At which share of Al replaced by In does the bulk modulus of AlN (zinc blende) reach 193.31 GPa, within 4.00 GPa? Calculations with r2SCAN in VASP answer this. Calculations can be run at 0, 25, 50, 75 and 100 % and at no other settings.

A first run at 100 % yields 139.47 GPa. The first run used an end of the available range and gave a value below the target. Only settings on one side remain, so 75 % is run next. It gives 155.94 GPa. The last two runs give a linear estimate of about 18 %, so the next run is at 25 %, the nearest available setting. It gives 191.34 GPa. This is within the tolerance, so the search ends.